## Picking out one of the crystals that contain hydrogen by its band gap

Which of 13 crystals that contain hydrogen has a band gap of 2.90 eV, within 0.10 eV? To find out, we calculate the band gap with PBEsol in GPAW, one candidate at a time. Before these calculations, the structures had been relaxed with another method, r2SCAN. We do not need to calculate the mean atomic mass, because it is already known for all candidates, and the table lists it.

```
candidate	mean atomic mass (u)
CrHO2 (Pnma)	21
InHO2 (Pmn2_1)	37
MgH2 (rutile)	9
HgHF (P4/nmm)	74
K2Na2H4SeS3 (Cm)	25
BaAsH (R3m)	71
CaH2 (Pnma)	14
CdHClO (P6_3mc)	41
KNaH2SeS (Pm)	29
ZnH2 (rutile)	22
SnP2H5CI3 (Amm2)	48
Li2PdH2 (I4/mmm)	24
LiAg3Pd2H4 (Amm2)	55
```

To choose among the candidates, we relied on a trend seen in earlier results for crystals that contain hydrogen: a higher mean atomic mass mostly goes with a smaller band gap. Our first choice is CrHO2, with a calculated band gap of 1.11 eV. The result is below the target. Following the rule of thumb, we turn to a lower mean atomic mass and try MgH2 (9 u), which gives 3.47 eV. If the result changes linearly with the mean atomic mass through the last two points, the target lies at about 12 u. We therefore take CaH2, whose mean atomic mass of 14 u is the closest left, and get 2.83 eV. This crystal is therefore the one we set out to find, with 2.90 eV as the target, and no further candidates needed checking.